Task: find the biaxial strain in the (001) plane at which the strain normal to the plane of Na6AsPSe8 (P-4) reaches 1.41 %, within 0.10 %. Calculations with PBE in VASP answer this. Only the following settings are available for runs: -1.5, -0.75, +0.75 and +1.5 %.

A first calculation at -0.75 % yields 0.71 %. The current value is too low, and a crystal that is stretched in a plane usually gets thinner across it. The search therefore moves to -1.5 %. The result there is 1.47 %. That meets the target within the tolerance. The search stops here after two runs. Exactly 1.41 % corresponds to roughly -1.441 %, by interpolation between the runs.